Problem: which of 15 crystals of space group Imm2 has a density of 9.612 g/cm³, within 0.300 g/cm³? The density is calculated with PBE in GPAW, one candidate at a time. Known in advance for every candidate: the mean atomic mass.

| candidate | mean atomic mass (u) |
|---|---|
| GeSb2Te2S2 | 90.8 |
| FeCoPt | 103.3 |
| Zn3Ge3P4F4 | 43.9 |
| GaIn2SbAs2 | 95.2 |
| Ta2GeSe | 128.4 |
| MgZn2Te3 | 89.6 |
| SnPb4TeSeS3 | 125.0 |
| SiGeC14 | 16.8 |
| Ta2W2Si7Ge | 83.2 |
| SrAl2In2 | 74.2 |
| SiGe9 | 68.2 |
| Ga3In2As5 | 81.3 |
| Al3SbAsP | 51.4 |
| Zr3Si3N8 | 33.6 |
| TaSi4C5 | 35.3 |

Within crystals of space group Imm2, earlier results show that candidates with a higher mean atomic mass mostly have a higher density. The next candidate is chosen accordingly.

SiGeC14 is calculated first and gives 3.911 g/cm³.

Too low, so a higher mean atomic mass is chosen: Ga3In2As5, at 81.3 u. Result: 5.184 g/cm³.

Since the value is below the target, we move to a higher mean atomic mass and take Ta2GeSe, whose mean atomic mass is 128.4 u. The result is 12.015 g/cm³.

A line through the last two points meets the target at a mean atomic mass of about 111.8 u. FeCoPt, with 103.3 u, lies closest and yields 13.124 g/cm³.

The result for FeCoPt moved away from the target, against the rule of thumb. The mean atomic mass is therefore not all that counts. The search continues. Since the value exceeds the target, we move to a lower mean atomic mass and take Ta2W2Si7Ge, whose mean atomic mass is 83.2 u. The result is 9.572 g/cm³.

The tolerance is met, and the search ends with this crystal.